At what biaxial strain in the (110) plane does the volume per atom of Cu2ZnSnSe4 (I-42m) come to 23.27 Å³, within 0.06 Å³? To answer this, we carried out r2SCAN calculations with the unnamed code. Only the settings -2, -1, 0, +1 and +2 % are accessible in these calculations.

Starting at -2 %, we obtain 22.56 Å³. At this point the value is too low. It is known that stretching a crystal usually gives it more volume. Following this, we chose -1 %, which gives 22.83 Å³. The linear estimate based on the last two runs is about +0.6 %. At +1 %, the nearest setting available, the result is 23.38 Å³. Since the target falls between the values at -1 % and +1 %, we chose 0 %, which lies between them. This gives 23.10 Å³. The search ends without a setting that satisfies the tolerance. Although the target of 23.27 Å³ falls between the results at 0 % and +1 %, both miss it by more than the tolerance. The nearer result is that of +1 %, at 23.38 Å³, and interpolating linearly gives about +0.6 %.